At what strain along [110] under uniaxial stress does the band gap of LaOF (P4/nmm) reach 6.766 eV, within 0.009 eV? Calculations with HSE06@PBE in GPAW 26.7.0 answer this. PBEsol was used for the relaxation that preceded these calculations. Calculations can be done for -3.6, -2.4, -1.2 and 0 % and for no other setting.

Start at 0 %. This gives 6.943 eV. The result is too high, and the first run sat at the edge of the range. So only one direction is left. Running −2.4 % gives 6.846 eV.

Assuming a straight line through the last two runs, the target falls at about −4.4 %. The nearest setting, −3.6 %, gives 6.761 eV. Close enough to the target of 6.766 eV. The search ends after three runs.